### Worked exercise: screening aluminium-doped crystals that contain nitrogen for a given maximum gap near the Fermi level

We searched among 11 aluminium-doped crystals that contain nitrogen for one with a maximum gap near the Fermi level of 2.59 eV, within 0.10 eV, calculating the maximum gap near the Fermi level of one candidate at a time with PBEsol in VASP 6.6.1.

Before the search, we gathered the change in volume per atom of each candidate from earlier calculations:

| candidate | crystal structure | defect | change in volume (%) |
|---|---|---|---|
| Si3Ge2SnN8 | Pm | Al-doped, cell of 28 atoms | 0.44 |
| ZnSiN2 | R3m | Al-doped, cell of 28 atoms | 0.33 |
| Sc5InN6 | P2/m | Al-doped, cell of 24 atoms | -1.87 |
| GaInN2 | P-4m2 | Al-doped, cell of 32 atoms | -0.45 |
| Sc3InN4 | Pmmm | Al-doped, cell of 32 atoms | -2.19 |
| BN | wurtzite | Al-doped, cell of 48 atoms | 2.91 |
| ZnN2O6 | Pa-3 | Al-doped, cell of 36 atoms | -3.98 |
| Y2ScGaN4 | R-3m | Al-doped, cell of 32 atoms | -0.67 |
| Si5GeN8 | Pm | Al-doped, cell of 28 atoms | 1.65 |
| Si2Ge3SnN8 | R3m | Al-doped, cell of 28 atoms | 1.11 |
| Ge2SiN4 | I-42d | Al-doped, cell of 28 atoms | 0.24 |

Among aluminium-doped crystals that contain nitrogen, earlier results showed that the maximum gap near the Fermi level was mostly larger where the change in volume per atom was larger. The search followed this trend.

Starting with Al-doped BN, we found a maximum gap near the Fermi level of 4.94 eV.

The last value exceeded the target, so Al-doped Ge2SiN4, with its smaller change in volume per atom of 0.24 %, was calculated next, giving 2.55 eV.

The value was close enough to 2.59 eV, and the search stopped with this crystal.